## Finding the pressure at which CeRuPO (P4/nmm) has a desired volume per atom

The aim was to find the pressure at which CeRuPO (P4/nmm) attained a volume per atom of 14.38 Å³ within 0.07 Å³. Calculations were performed with MACE-MPA-0 in MACE 0.3.16. Only the settings 0, 5, 10, 15 and 20 GPa were available for the calculations.

We started at 0 GPa and obtained 16.08 Å³.
The value obtained so far was too high. Since pressure lowers the volume per atom, the search moved to 10 GPa, which gave 14.99 Å³.
Drawing a straight line through the last two points gave an estimate of about 15.6 GPa. The nearest available setting was 15 GPa, which gave 14.59 Å³.
The last step went in the right direction but not far enough, so the next run was made further on, at 20 GPa. It gave 14.22 Å³.
Although the target of 14.38 Å³ lay between the results for the neighbouring settings 15 GPa and 20 GPa, neither was within the tolerance, and the search therefore found no suitable setting. The best result was 14.22 Å³, for 20 GPa. Interpolating linearly between the two gave an estimate of about 17.8 GPa.

The runs were performed in the sequence given in the following table.

\begin{tabular}{lr}
\hline
pressure (GPa) & volume per atom (Å³) \\
\hline
0 & 16.08 \\
10 & 14.99 \\
15 & 14.59 \\
20 & 14.22 \\
\hline
\end{tabular}